Here we have 10 crystals that contain iridium. We want one whose density is 10.325 g/cm³, give or take 0.300 g/cm³. The runs use SevenNet-l3i5 in SevenNet 0.13.0, one candidate at a time.

The mean atomic mass is already known for every candidate. The table lists it.

<table>
<tr><th>candidate</th><th>mean atomic mass (u)</th></tr>
<tr><td>Al8CoRh2IrRu4 (Cmmm)</td><td>67</td></tr>
<tr><td>CoIrSiGe (P2_1)</td><td>88</td></tr>
<tr><td>Mn3IrN (Pm-3m)</td><td>74</td></tr>
<tr><td>Co6PdIr (Pmm2)</td><td>82</td></tr>
<tr><td>Cr6IrRuN2 (P4/mmm)</td><td>63</td></tr>
<tr><td>IrOsGe (P4/nmm)</td><td>152</td></tr>
<tr><td>Co3Ir (P-6m2)</td><td>92</td></tr>
<tr><td>Pd2PtIrSi4 (Pm)</td><td>89</td></tr>
<tr><td>AgIrW2 (Pmm2)</td><td>167</td></tr>
<tr><td>NiPd3Ir2Si3 (Pm)</td><td>94</td></tr>
</table>

For crystals that contain iridium, earlier results link mean atomic mass and density. Where the mean atomic mass is higher, the density is mostly higher too. This helps us pick candidates.

Our first choice is CoIrSiGe. The calculated density is 10.889 g/cm³.

The value is above the target. Next comes Co6PdIr, whose mean atomic mass is lower at 82 u. The result is 11.098 g/cm³.

Against the rule of thumb, Co6PdIr takes us away from the target. The mean atomic mass is not the only factor. The search continues. Since the value is too high, Mn3IrN follows, with its lower mean atomic mass of 74 u. The result is 10.370 g/cm³.

This is the crystal we want. It took three runs to find it.